I looked for the biaxial strain in the (11-20) plane at which CaMgO2 (R-3m) has a density of 3.417 g/cm³, allowing 0.007 g/cm³ either way, using CHGNet 0.3.0 in the chgnet package. As it stands, we can compute results at -2, -1, 0, +1 and +2 % and at no other settings.

A first run at +1 % gave a value of 3.348 g/cm³. It is known that stretching a crystal usually lowers its density. As the value was too low, the next run used 0 %, and the result was 3.382 g/cm³. A linear estimate based on the last two runs gives about -1.0 %, so I took the nearest available setting, -1 %. It gave 3.421 g/cm³. With 3.421 g/cm³ at -1 %, the target of 3.417 g/cm³ is met, after three runs.